A search through crystals that contain yttrium for a given volume per atom

Which of 8 crystals that contain yttrium has a volume per atom of 16.97 Å³, within 0.30 Å³? We calculate the volume per atom for one candidate at a time. Each run uses SevenNet-l3i5 in SevenNet 0.13.0. Each candidate comes with a known mean atomic mass. Here are the values.

```
candidate  structure  mean atomic mass (u)
Y2InN3          Immm                  55.8
Y2V2AlSb        Amm2                  71.4
YScBi2O6        P3m1                  64.8
LaYAl2Se6        R32                  75.6
LaYNb2O8          P2                  45.1
LaYSc2O6        P3m1                  41.4
Y3TiN4         Pm-3m                  46.3
YAlGa2O6          R3                  35.1
```

Among crystals that contain yttrium, a higher mean atomic mass mostly goes with a larger volume per atom. This is known from earlier results. It guides the choice of candidates.

1. We start with LaYNb2O8. The result is 13.39 Å³.
2. This is too low. So we pick a crystal with a higher mean atomic mass: YScBi2O6, with 64.8 u. It gives 14.20 Å³.
3. Too low. We move to a higher mean atomic mass and choose LaYAl2Se6 (75.6 u). The result is 23.89 Å³.
4. By a straight line through the last two results, we need a mean atomic mass of about 67.9 u. Y2V2AlSb has 71.4 u, the nearest value left. Its result is 22.02 Å³.

Look at the range of mean atomic mass that the search points to. It runs from 64.8 u to 71.4 u. This range follows from the results so far and from the rule that guided the search. None of the remaining candidates lies in it. Of all crystals tried in the four runs, YScBi2O6 came nearest, at 14.20 Å³. So the search ends without finding the wanted crystal.